The aim is to find the biaxial strain in the (001) plane at which the maximum zone-centre phonon frequency without LO shift of HfSiO4 (F-43m) reaches 1060.31 cm⁻¹, to within 1.00 cm⁻¹. This is answered with SevenNet-l3i5 calculations in SevenNet. Only the settings -1, 0, +1 and +2 % are available for these runs.

At 0 %, the starting point, the result is 1052.55 cm⁻¹.

Since the result falls short of the target and one run alone cannot indicate the direction, a second run at +1 % is made. This gives 1045.03 cm⁻¹.

A straight line through the last two runs reaches the target at about −1.0 %. The nearest available setting is −1 %, which gives 1059.96 cm⁻¹.

That lies within tolerance of the target of 1060.31 cm⁻¹, and the search stops after three runs.